Which of these 14 crystals that contain barium has a maximum zone-centre phonon frequency without LO shift of 644 cm⁻¹, within 20 cm⁻¹? To find out, I calculate the maximum zone-centre phonon frequency without LO shift for one candidate at a time with PBE in VASP. Earlier calculations give the bulk modulus for every candidate, as follows:

| candidate | bulk modulus (GPa) |
|---|---|
| BaZrO3 (cubic perovskite) | 149.7 |
| BaCaHf2O6 (Pmm2) | 144.3 |
| Ba2ScTaO6 (P4/mmm) | 144.2 |
| Ba2AlSbO6 (P4/mmm) | 134.6 |
| BaBe3O4 (P-62c) | 132.3 |
| Ba2LaNbO6 (Fm-3m) | 122.6 |
| CsBa2AsBr2 (P-6m2) | 19.5 |
| BaLiBi (P-6m2) | 26.1 |
| Ba2ZrTiO6 (Fm-3m) | 156.6 |
| Ba2TiSnO6 (Fm-3m) | 148.4 |
| CsBa2AsCl2 (P-6m2) | 20.6 |
| Ba2ZnSeO6 (Fm-3m) | 115.2 |
| Ba2TiPbO6 (Amm2) | 93.4 |
| BaCd2P2 (P-3m1) | 51.2 |

What helps here is that, for crystals that contain barium, earlier results show a higher bulk modulus mostly going with a higher maximum zone-centre phonon frequency without LO shift. I picked candidates on that basis. I started with BaBe3O4, which gave 915 cm⁻¹. The value is too high, so the next choice was Ba2TiPbO6, whose bulk modulus is lower at 93.4 GPa. It came out at 655 cm⁻¹. Since that is close enough to 644 cm⁻¹, this crystal is the one the search was meant to find, and the search ends after two runs.